## Screening of crystals of space group Cm for a target value of maximum zone-centre phonon frequency without LO shift

The aim is to identify which of 13 crystals of space group Cm has a maximum zone-centre phonon frequency without LO shift of 636.91 cm⁻¹, within 20.00 cm⁻¹. The maximum zone-centre phonon frequency without LO shift is calculated for one candidate at a time with MACE-MPA-0 in MACE. Values of bulk modulus from earlier calculations are given for all candidates in the following table.

```
candidate      bulk modulus (GPa)
HfTaNb5N7                  297.69
Ta2RuCN2                   195.82
Zr3Ti3MoN7                 249.83
Al2Ga2PN3                  120.66
Ge3Pb                       48.84
CoNi3Pt2                   216.71
In6Sb3As2P                  41.71
TaV2N3                     290.84
In6As5P                     55.39
NbGa2SbO8                  153.08
Mg2Zn5CdO8                 115.91
Al4As2PN                    89.17
Ga12BiSb4AsP6               55.27
```

For crystals of space group Cm, earlier results indicate that the maximum zone-centre phonon frequency without LO shift is mostly higher where the bulk modulus is higher. The candidates are chosen on this basis. A first calculation for NbGa2SbO8 gave a maximum zone-centre phonon frequency without LO shift of 882.17 cm⁻¹. Since the value was above the target, In6Sb3As2P was tried next, with a lower bulk modulus of 41.71 GPa. The result was 249.03 cm⁻¹. A straight line through the last two results put the target at a bulk modulus of about 109.94 GPa. Of the remaining candidates, Mg2Zn5CdO8 came nearest (115.91 GPa) and gave 536.29 cm⁻¹. A linear estimate from the last two points places the target near a bulk modulus of 141.90 GPa. The closest remaining candidate is Al2Ga2PN3, at 120.66 GPa, which yielded 616.38 cm⁻¹. The range from 120.66 GPa to 153.08 GPa is indicated for the bulk modulus of the wanted crystal by the results so far and by the rule used to guide the search. No untried candidate is found in that range, so the search is closed without a result. The closest value obtained was that of Al2Ga2PN3, 616.38 cm⁻¹.